Which of 16 crystals that contain oxygen has a volume per atom of 10.1 Å³, within 0.4 Å³? We calculate the volume per atom for one candidate at a time, using PBEsol in VASP. The mean atomic mass of each candidate is already known. It is listed below.

```
candidate,mean atomic mass (u)
Cu3O2 (I4/mmm),45
Be2PbO3 (P-3m1),46
MoSnO5 (P4/mmm),42
SiSn3O8 (Cmmm),43
Ba4ZrHf3O12 (P4/mcc),68
NiO2 (P-3m1),30
CuO (I4/mmm),40
LiLa2VO6 (Fm-3m),43
CeO2 (CdI2 type),57
PbO (P6_3/mmc),112
BeCu2O2 (I4/mmm),34
SrFeO3 (cubic perovskite),38
SrGe2O5 (Pnma),39
BaTiO3 (R3m),47
BaSrO2 (R-3m),64
PbTiO3 (cubic perovskite),61
```

For crystals that contain oxygen, earlier results show that the mean atomic mass and the volume per atom mostly rise together. So a higher mean atomic mass points to a larger volume per atom. I chose candidates with this in mind.

The first candidate is SrFeO3. Its volume per atom comes out as 10.8 Å³.

That value is too high. We move to a lower mean atomic mass and take BeCu2O2, whose mean atomic mass is 34 u. The result is 10.3 Å³.

It meets the target within the tolerance. The search needed two runs to find this crystal.